## Finding the strain along [010] under uniaxial stress that sets the maximum zone-centre phonon frequency without LO shift of TaGa (Cmmm)

For TaGa (Cmmm), the strain along [010] under uniaxial stress is adjusted until the maximum zone-centre phonon frequency without LO shift comes to 233.2 cm⁻¹, within 0.6 cm⁻¹. The maximum zone-centre phonon frequency without LO shift is calculated with PBE in GPAW 26.7.0. Runs are available only at -3, -1.5, 0, +1.5 and +3 %.

The first setting is 0 %. It gives 227.7 cm⁻¹.

The result is too low. To learn the direction, a second run is made at -1.5 %. It gives 224.2 cm⁻¹.

A straight line through the last two runs reaches the target at about +2.4 %. The nearest available setting is +3 %. It gives 232.8 cm⁻¹.

The target of 233.2 cm⁻¹ is reached within the tolerance. The search ends here after three runs.

All runs are listed below in the order they were made.

| strain (%) | max. phonon at Γ, no LO shift (cm⁻¹) |
|---|---|
| 0 | 227.7 |
| -1.5 | 224.2 |
| 3 | 232.8 |